The question is which pressure brings the mean nearest-neighbour distance of ZrSnSeS3 (P3m1) to 2.5792 Å, within 0.0020 Å. Calculations with PBE+D3(BJ) in VASP 6.6.1 answer it. The available settings are 0, 1.5, 3, 4.5 and 6 GPa. No others can be run.

Starting at 3 GPa yields 2.5704 Å. So far the result is too low. Since pressure usually brings the atoms closer together, the next setting is 1.5 GPa. It gave 2.5798 Å. This is within the tolerance. The search ends. Between the runs, the value 2.5792 Å would fall at roughly 1.60 GPa.